Which of 11 films with (001) faces has an ionisation energy of 5.206 eV, within 0.200 eV? The ionisation energy is calculated for one candidate at a time with LDA in SIESTA. The band gap of each candidate is known from earlier calculations and is listed in the following table.

| candidate | crystal structure | film | band gap (eV) |
|---|---|---|---|
| SrF2(001) | Pnma | 3.7 Å | 7.499 |
| Sc2AlN3(001) | Cmcm | 8.7 Å | 0.519 |
| TaNO(001) | P2_1/c | 5.1 Å | 1.815 |
| Mg2Zn3F10(001) | – | 8 Å, Mg at the surface | 4.444 |
| Li2TiF6(001) | P4_2/mnm | 8.9 Å | 4.685 |
| PbS(001) | rock salt | 14.7 Å | 0.655 |
| MgF2(001) | rutile | 13.8 Å | 6.154 |
| SiO2(001) | P4_12_12 | 5.2 Å | 3.389 |
| Na3Li2Cl5(001) | – | 14 Å, Li at the surface | 4.997 |
| Si(001) | diamond | 9.6 Å, H-capped | 1.170 |
| MgO(001) | rock salt | 8.4 Å | 4.014 |

Among films with (001) faces, a larger band gap has mostly gone together with a higher ionisation energy in earlier results, and the choice of candidates is guided by this. The search begins with TaNO(001). Its ionisation energy is 7.056 eV. The result lies above the target. Moving to a smaller band gap, we calculate Sc2AlN3(001) (band gap 0.519 eV) and find 3.690 eV. A linear estimate from the last two results places the target near a band gap of 1.103 eV. The closest remaining candidate is Si(001) (1.170 eV), which yields 5.186 eV. This crystal matches the target of 5.206 eV within the tolerance and is the one that was looked for.